Biaxial strain in the (001) plane as a control on the mean nearest-neighbour distance of SrTi2PbO6 (Fm-3m)

Calculations with PBEsol in GPAW are used to determine the biaxial strain in the (001) plane at which SrTi2PbO6 (Fm-3m) has a mean nearest-neighbour distance of 2.103 Å, to within 0.001 Å. It should be kept in mind that the calculations were restricted to -1, 0, +1 and +2 %.

A first calculation at 0 % gives a value of 2.118 Å. The current value is too high, and the physics offers a clear guide here: stretching a crystal usually moves its atoms apart. Following this, the search turns to -1 %, where the value is 2.103 Å. With the result now inside the tolerance, the search ends. It required two runs in all.